**Finding the share of As replaced by P that gives GaAs (zinc blende) a target maximum zone-centre vibration frequency**

This search asks which share of As replaced by P gives GaAs (zinc blende) a maximum zone-centre vibration frequency of 353 cm⁻¹, within 2 cm⁻¹. The calculations are done with PBE+D3(BJ) in SIESTA 5.4.2. Runs can be done at 0, 25, 50, 75 and 100 %, but not at any setting in between or beyond.

At 25 %, the first result is 343 cm⁻¹.

We are below the target, and with only one run we cannot say which way to go. Trying 0 % gives 270 cm⁻¹.

The step made things worse, so the next run is at 50 %, in the opposite direction, and gives 348 cm⁻¹.

We are getting closer but are not there yet. A run further on, at 100 %, gives 363 cm⁻¹.

A linear estimate from the last two runs points to about 67 %. We use 75 %, the nearest setting we can run, and obtain 353 cm⁻¹.

That is close enough to the target of 353 cm⁻¹, so the search ends after five runs.